I want to know at which share of P replaced by As the volume per atom of Ga2InP3 (Cm) reaches 25.673 Å³, within 0.200 Å³. I answer this with SevenNet-l3i5 calculations in SevenNet. The available runs cover 0, 16.7, 50, 83.3 and 100 % and nothing in between.

I start at 83.3 % and get 25.091 Å³. Since the result is too low and one point gives no direction, I add a run at 50 %. It gives 24.021 Å³. Wrong direction. At 100 %, on the other side, the result is 25.699 Å³. That is within the tolerance, so I ended the search here after three runs.